At what biaxial strain in the (0001) plane does the band gap of Al2O3 (R-3c) reach 5.587 eV, within 0.030 eV? Calculations with PBEsol in VASP 6.6.1 are used to answer this. Only the settings 0, +0.75, +1.5 and +2.25 % may be used for the runs.

The first calculation, at +0.75 %, yields 5.806 eV.
The value exceeds the target. As one run does not reveal the direction, +2.25 % is tried next, giving 5.351 eV.
Linear estimation from the last two runs suggests +1.47 %. Taking the nearest available setting, +1.5 %, one obtains 5.578 eV.
The result meets the target within the tolerance, and the search stops here, after three runs.